Our aim is a crystal with a maximum zone-centre phonon frequency without LO shift of 534.60 cm⁻¹, within 10.00 cm⁻¹, among 10 crystals of space group Cmmm. We calculate candidates one after the other with GFN1-xTB in tblite.

Earlier calculations provide the volume per atom of each candidate, listed below.

```json
[
  {"candidate": "Ti8CN7", "volume per atom (Å³)": 9.280},
  {"candidate": "V4C3O", "volume per atom (Å³)": 8.774},
  {"candidate": "TiNbS4", "volume per atom (Å³)": 18.635},
  {"candidate": "IrRu3O8", "volume per atom (Å³)": 10.787},
  {"candidate": "TiMoS4", "volume per atom (Å³)": 18.971},
  {"candidate": "ScTi3C4", "volume per atom (Å³)": 10.026},
  {"candidate": "V4C3", "volume per atom (Å³)": 9.701},
  {"candidate": "TaW7", "volume per atom (Å³)": 17.027},
  {"candidate": "Ru3PbO8", "volume per atom (Å³)": 11.570},
  {"candidate": "NbRu3O8", "volume per atom (Å³)": 10.689}
]
```

Earlier results for crystals of space group Cmmm show that those with a larger volume per atom mostly have a lower maximum zone-centre phonon frequency without LO shift, and this guides the choice.

We start with TiNbS4, which gives 358.71 cm⁻¹. The last value lies below the target, so the next candidate needs a smaller volume per atom. We choose Ru3PbO8 (11.570 Å³), which gives 525.45 cm⁻¹. This crystal is the one the search looks for, so it ends here.